## Target in-plane stress for MgZnO2 (P-4m2) and the biaxial strain in the (001) plane that yields it

For MgZnO2 (P-4m2), the biaxial strain in the (001) plane is changed until the in-plane stress comes to −0.780 GPa, within 0.100 GPa. Method: rigid-ion Morse. Program: LAMMPS. Runs are available only at -2, -1, +1 and +2 %.

Starting at −2 % gives −1.652 GPa. The value is too low, and more stretching needs more tensile stress. So +1 % comes next. It gives 0.613 GPa. A straight line through the two latest runs meets the target at about −0.8 %. At −1 %, the nearest setting, the run gives −0.755 GPa. This is within the tolerance. The search ends.